# Screening crystals that contain phosphorus for a target minimum direct gap

Among 10 crystals that contain phosphorus, a crystal is sought whose minimum direct gap lies within 0.08 eV of 2.93 eV. The minimum direct gap is obtained candidate by candidate from r2SCAN+D4 calculations in VASP. The structures used here were relaxed beforehand with r2SCAN.

The search can draw on the mean atomic mass, which is known for each candidate and listed below.

| candidate | mean atomic mass (u) |
|---|---|
| BP (wurtzite) | 20.9 |
| Li3PS4 (I-42m) | 22.5 |
| GaInP2 (P3m1) | 61.6 |
| Al3Ga2P5 (R3m) | 37.5 |
| CdP2 (Pna2_1) | 58.1 |
| AlGa2P3 (C2) | 43.2 |
| AlGa4As4P (Imm2) | 63.7 |
| Al5As3P2 (I-4m2) | 42.2 |
| Ag3PS4 (I-42m) | 60.4 |
| AlB2SbP2 (P3m1) | 38.7 |

Within crystals that contain phosphorus, earlier results suggest that the minimum direct gap is mostly smaller where the mean atomic mass is higher. The candidates are chosen with this in mind.

The search started from CdP2, for which the calculated minimum direct gap is 1.95 eV. The last result is too low, so a crystal with a lower mean atomic mass was taken next: AlB2SbP2, with a mean atomic mass of 38.7 u. It gave 0.78 eV. The result for AlB2SbP2 did not follow the rule of thumb and moved away from the target. The mean atomic mass is therefore not the sole determinant, and the search continues. Since the value falls short of the target, the next candidate was chosen with a lower mean atomic mass. This is BP, at 20.9 u, and the result was 2.94 eV. This identifies the crystal sought, and no further candidates need to be examined.